Screening crystals of space group P321 for a chosen formation energy

Aim of this series: pick out, from 10 crystals of space group P321, a crystal with a formation energy of -1.103 eV/atom within 0.080 eV/atom, calculating one candidate at a time with PBE in VASP. For each candidate the mean nearest-neighbour distance had been calculated before. The table gives these values.

```
candidate      mean nearest-neighbour distance (Å)
ZrTiSi2O8                                    1.717
Si3GeO8                                      1.632
NbMoN2                                       2.062
Ba3Zn3P2TeO14                                1.862
TaNbN2                                       2.096
Zn3WPb3Sb2O14                                1.985
Fe4Co3Ni3Pd2                                 2.542
ZrTiO2                                       2.112
Hg3WPb3Sb2O14                                2.021
AlCl3                                        2.356
```

Earlier results for crystals of space group P321 showed that those with a larger mean nearest-neighbour distance mostly had a higher formation energy. This guided the choice of candidates. Run 1 was on NbMoN2. The formation energy came to -0.653 eV/atom. Above target, so the search went to Zn3WPb3Sb2O14, whose mean nearest-neighbour distance of 1.985 Å is smaller. Result: -1.433 eV/atom. The last two results, joined by a straight line, placed the target near a mean nearest-neighbour distance of 2.018 Å. The nearest candidate left, Hg3WPb3Sb2O14 at 2.021 Å, was run next and gave -1.094 eV/atom. The value fell within the tolerance, so the search ended with this crystal.